Calculations with PBEsol in Quantum ESPRESSO, done one candidate at a time, were used to find which of 15 crystals that contain aluminium has a band gap of 0.914 eV, within 0.100 eV. The table lists the mean nearest-neighbour distance for each candidate, from previous calculations.

```
candidate    structure  mean nearest-neighbour distance (Å)
AlCdSbS4           I-4                                2.362
TiAlCoAg          P4mm                                2.546
Al3Sb2P           P3m1                                2.522
ScAl2GaN4        P-42m                                1.938
NbAl2Ni9        P4/mmm                                2.487
AlSb         rock salt                                2.847
SrAl2      cubic Laves                                3.062
Y2AlIn3N6           Cm                                2.184
Sc4AlInN6           Pm                                2.185
V2AlRe         Heusler                                2.604
Al3In2As5        I-4m2                                2.500
TiNbAl6         P4/mmm                                2.697
YSc3Al2O9         P3m1                                2.058
YScAl2N4          P2/m                                2.142
Al5Ni2          I4/mmm                                2.568
```

For crystals that contain aluminium, previous results show a trend: larger mean nearest-neighbour distance, mostly smaller band gap. The choice of candidates follows it. The calculated band gap of Al3Sb2P, the first candidate, is 0.264 eV. That is below target. Next is AlCdSbS4, with a smaller mean nearest-neighbour distance of 2.362 Å. Result: 0.855 eV. That is close enough to 0.914 eV to be within the tolerance, so this crystal is the one sought.